At which strain along [0001] under uniaxial stress does the elastic constant C12 of ZnO (wurtzite) reach 116 GPa, within 1 GPa? We answer this with PBEsol calculations in Quantum ESPRESSO 7.5. Calculations exist for 0, +0.75, +1.5 and +2.25 % and for no other settings.

The first run, at 0 %, gives 127 GPa. The first run used an end setting and gave a value that was too high. Only settings on one side remain. The next is +1.5 %, which gives 120 GPa. A straight line through the last two runs reaches the target near +2.36 %. The closest available setting is +2.25 %, which gives 117 GPa. That matches 116 GPa within the tolerance, and the search is done.